We look for the biaxial strain in the (001) plane that gives VIrSi2 (Pmc2_1) a volume per atom of 13.210 Å³, to within 0.010 Å³, using r2SCAN in VASP 6.6.1. We can run the calculations only at -3, -2, -1 and 0 %.

The run at 0 % gives 13.391 Å³.

We know that stretching a crystal usually gives it more volume. With the value too high, the next setting is -2 %, and it returns 13.206 Å³.

This meets the target of 13.210 Å³, so no further runs are needed.